For CuAg (R-3m), the Fermi velocity is to be brought to 12.08 ×10⁵ m/s, within 0.01 ×10⁵ m/s, by choice of strain along [0001] under uniaxial stress. Each run is a calculation with LDA in Elk. The structures used here are those relaxed with r2SCAN. The calculations are restricted to the settings -1.5, -0.75, 0, +0.75 and +1.5 %.

First run: 0 %, result 12.11 ×10⁵ m/s. Too high. To find the direction, a second run follows at -0.75 %, with the result 12.08 ×10⁵ m/s. The deviation from the target 12.08 ×10⁵ m/s is within the tolerance. The search ends here.